To determine the biaxial strain in the (100) plane at which AlGa5P6 (Cm) attains a volume per atom of 20.559 Å³, within 0.050 Å³, a series of PBE calculations was carried out in VASP. Only the settings -1, 0, +1 and +2 % can be examined, as the runs are restricted to these values.

Starting at 0 %, the calculation gives 20.850 Å³.

Because stretching a crystal usually gives it more volume, a result that is too high points to the side of the range where −1 % lies, and the run at that setting gave 20.525 Å³. This is close enough to the target of 20.559 Å³, and the search ended after two runs.